Which of 12 crystals that contain indium has a shear modulus of 13.98 GPa, within 2.00 GPa? The shear modulus is calculated for one candidate at a time with SevenNet-0 in SevenNet 0.13.0.

Previous calculations supply the following values of mean nearest-neighbour distance:

```
candidate             mean nearest-neighbour distance (Å)
Sc9InSn2B3 (P-3m1)                                   2.52
In4Ni3Cu2Ag2Pd5 (Cm)                                 2.72
In8NiAg3 (P422)                                      2.83
BaIn2AuGe (I4mm)                                     2.91
Sc2InBN4 (Cm)                                        1.78
Na5In3O4 (I4/mmm)                                    2.30
LiTi2InO6 (R3)                                       1.93
InNiAu2 (I-4m2)                                      2.88
Ba3InCdSb4 (Cm)                                      3.16
Sc2In4O9 (Cm)                                        2.15
GaIn2Sb2As (P3m1)                                    2.70
AlInB2N4 (P3m1)                                      1.69
```

Previous work on crystals that contain indium shows that their mean nearest-neighbour distances and shear moduli mostly move in opposite directions, which guides the selection. The first candidate is Na5In3O4, with a shear modulus of 19.25 GPa. To lower the result, we choose Sc9InSn2B3, whose mean nearest-neighbour distance of 2.52 Å is larger. The calculation gives 14.50 GPa. With a value this close to the target of 13.98 GPa, this crystal is the answer, found after two runs.